Among 8 crystals that contain chlorine, we look for a crystal whose maximum zone-centre phonon frequency without LO shift equals 300 cm⁻¹ within 10 cm⁻¹. Each candidate is calculated in turn with PET-MAD-S 1.6 in UPET 0.3.1.

Earlier calculations provide the mean nearest-neighbour distance for every candidate, as the following table shows.

```
candidate           mean nearest-neighbour distance (Å)
LiScN2Cl2 (P2_1/c)                                 1.94
NaSr2SiCl (P4mm)                                   2.96
Cs3BrCl2 (Immm)                                    3.50
Zn3Sb2S2Cl8 (C2/m)                                 2.46
Cs5ICl4 (P4/mmm)                                   3.53
SrLa2P2Cl2 (Cc)                                    2.88
InTl2Cl3 (Cmmm)                                    3.30
K2ClF (P4/mmm)                                     2.97
```

For crystals that contain chlorine, earlier results link a larger mean nearest-neighbour distance to a lower maximum zone-centre phonon frequency without LO shift in most cases, which directs the search.

We start with K2ClF, whose maximum zone-centre phonon frequency without LO shift comes out at 230 cm⁻¹. To bring the value up, we select SrLa2P2Cl2, whose mean nearest-neighbour distance of 2.88 Å is smaller, and obtain 297 cm⁻¹. This crystal meets the requirement, and no further candidates need checking.